For YSc2N3 (I4/mmm), the biaxial strain in the (110) plane is varied until the calculated mean nearest-neighbour distance equals 2.1691 Å within 0.0020 Å. All runs use PBEsol in Quantum ESPRESSO. Calculations are available only at the settings -2.25, -1.5, -0.75 and 0 %.

At 0 %, the first calculation yields 2.2103 Å.
It is established that stretching a crystal usually moves its atoms apart. Since the value so far is too high, the search moved to -0.75 %, where the calculation gave 2.1967 Å.
A straight line fitted to the previous two runs crosses the target at about -2.27 %. The next calculation uses the closest available setting, -2.25 %, and yields 2.1689 Å.
The result falls within the tolerance, which ends the search after three runs.